Sought: the share of Te replaced by S that gives Cd2TeSe (R3m) a density of 5.631 g/cm³ ± 0.020 g/cm³. Method: PET-OMAD-S. Program: UPET. Calculations are available only at 0, 33.3, 66.7 and 100 %.

The search begins at 100 % with a result of 5.284 g/cm³.

The value from the first run, taken at the outermost setting, was too low. This left one side of the range open, and 33.3 % was tried next, with the result 5.638 g/cm³.

This satisfies the tolerance for the target value 5.631 g/cm³, and the search ends after two runs.